Among 8 crystals of space group F-43m that contain lead, one with a net spin moment per atom of 1.07 μB to within 0.03 μB is sought. Each candidate in turn is calculated with PBEsol in GPAW 26.7.0.

From earlier calculations, the volumes per atom of the candidates are as follows.

\begin{tabular}{lr}
\hline
candidate & volume per atom (Å³) \\
\hline
CaNbCrPbO6 & 11.94 \\
CaFePbBiO6 & 13.20 \\
MnAgPtPb & 17.74 \\
MnNiRhPb & 15.00 \\
BaNbCrPbO6 & 12.53 \\
SrFePbBiO6 & 13.43 \\
SrNbCrPbO6 & 12.15 \\
TiCuPbH6 & 10.56 \\
\hline
\end{tabular}

Previous results for crystals of space group F-43m that contain lead show volume per atom and net spin moment per atom rising mostly together, those with a larger volume per atom having a larger net spin moment per atom. This guides the selection. The calculation for the first candidate, SrNbCrPbO6, yields 0.30 μB. The result is too low. The next candidate therefore has a larger volume per atom: MnAgPtPb, at 17.74 Å³, which gives 1.07 μB. It is thus the crystal that was looked for.